The task is to pick, from 9 crystals of three elements, a crystal whose density is 4.6 g/cm³, give or take 0.1 g/cm³. Each candidate is calculated in turn with PET-MAD-S 1.6, using UPET.

Before we start, it helps to look at the known mean atomic mass of each candidate, listed below.

```
candidate        mean atomic mass (u)
VMoGe4 (P2_1/m)                    73
YAgPb (P-62m)                     135
SrZnF4 (P4/mmm)                    38
ZnGeAs2 (R3m)                      72
Al2SeS (Pmn2_1)                    41
NaSbSe2 (P2/c)                     76
Zr2MoN3 (P-3m1)                    53
Ca2Sn5Pb (Pmmm)                   110
CuAsF4 (Cmmm)                      36
```

Earlier calculations on crystals of three elements show a trend that guides our choice: crystals of this kind with a higher mean atomic mass mostly have a higher density. First we take Ca2Sn5Pb, for which the density is 6.7 g/cm³. Since the value exceeds the target, the next candidate should have a lower mean atomic mass. The calculation for NaSbSe2, whose mean atomic mass is 76 u, gives 4.6 g/cm³. This matches the target of 4.6 g/cm³, so this crystal is the one we were looking for. The search took two runs.